**A search over biaxial strain in the (0001) plane for a target maximum zone-centre phonon frequency without LO shift of GaAs (wurtzite)**

The question here is which biaxial strain in the (0001) plane gives GaAs (wurtzite) a maximum zone-centre phonon frequency without LO shift of 259.72 cm⁻¹, within 0.90 cm⁻¹. We calculate the maximum zone-centre phonon frequency without LO shift with PET-OMAD-S, using UPET. For this question, the available settings are -1.5, -0.75, 0, +0.75 and +1.5 %, and we cannot compute any values in between.

The search starts at 0 %, where the result is 254.36 cm⁻¹. Because the result is too low and one run gives no direction, we add a run at +1.5 %, which yields 246.90 cm⁻¹.

The last two runs suggest, by a straight line, that the target lies at about −1.08 %. We therefore run at −0.75 %, the closest available choice, and get 259.22 cm⁻¹. Since the value is within the tolerance, the search ends.